# Searching crystals of four elements for a given effective hole mass

We want to find, among 10 crystals of four elements, a crystal with an effective hole mass of 0.905 mₑ, allowing 0.030 mₑ either way. The effective hole mass is calculated one candidate after another with LDA in GPAW. The calculations were done on structures relaxed beforehand with a separate method, PBE. The band gap of every candidate is already known from earlier calculations, and the values are collected in the following table.

| candidate | structure | band gap (eV) |
|---|---|---|
| Al2GaAs2P | P3m1 | 1.107 |
| GaInB2N4 | Pm | 1.806 |
| Zn2Cd2Te3Se | Pmm2 | 0.321 |
| Al2InAs2P | Imm2 | 0.926 |
| Zn3CdSe2S2 | P3m1 | 0.465 |
| Li2AlGaO4 | C222_1 | 3.722 |
| Cs2CdClF3 | Immm | 3.219 |
| Al2GaIn2P5 | Cm | 1.297 |
| TaPb2BiO6 | Amm2 | 1.701 |
| Cd3Sn2PbS6 | Pm | 0.414 |

Among crystals of four elements, earlier results show that a larger band gap mostly goes with a larger effective hole mass. This trend helps us decide which candidate to try next.

We start with Li2AlGaO4, for which the calculation gives 2.639 mₑ.

Since the result is too high, we choose Al2GaAs2P, whose band gap of 1.107 eV is smaller. The calculation gives 0.164 mₑ.

From a linear estimate through the last two results, the target should lie at a band gap near 1.890 eV. Of the candidates still open, GaInB2N4 at 1.806 eV is nearest. It gives 0.708 mₑ.

This is too low, so we turn to a crystal with a larger band gap: Cs2CdClF3, whose band gap is 3.219 eV. It gives 0.892 mₑ.

This crystal is therefore the one we were looking for.